Finding the biaxial strain in the (100) plane that gives BaSrHf2O6 (P4/mmm) a chosen mean nearest-neighbour distance

The question is which biaxial strain in the (100) plane gives BaSrHf2O6 (P4/mmm) a mean nearest-neighbour distance of 2.196 Å, with a tolerance of 0.002 Å. Runs with PBEsol in VASP 6.6.1 settle it. The calculations cover only the settings -2, -1, 0, +1 and +2 %.

At 0 %, the starting point, the calculation yields 2.224 Å. So far the value is too high. Given that stretching a crystal usually moves its atoms apart, the search turns to -1 %, where the calculation yields 2.210 Å. The last two runs, joined by a straight line, point to roughly -2.0 %. We choose -2 %, the nearest available setting, and find 2.196 Å. The value falls within the tolerance, which concludes the search.